A search over strain along [010] under uniaxial stress for a chosen volume per atom of FeCo3Ni3Pt (Pmm2)

To find the strain along [010] under uniaxial stress at which FeCo3Ni3Pt (Pmm2) had a volume per atom of 11.099 Å³, within 0.010 Å³, a series of PBEsol calculations was run in VASP 6.6.1. Only the settings -2.4, -1.2, 0, +1.2 and +2.4 % were available for the runs.

The first run, at 0 %, gave 11.220 Å³. The value so far was too high. Since stretching a crystal usually gives it more volume, the next run used −1.2 %, which gave 11.156 Å³. A straight line through the last two runs reached the target at about −2.3 %. The nearest available setting was −2.4 %, which gave 11.097 Å³. Since this fell within the tolerance, the search stopped after three runs.

All runs described above are listed below in the order in which they were carried out.

```
strain (%)  volume per atom (Å³)
0                         11.220
−1.2                      11.156
−2.4                      11.097
```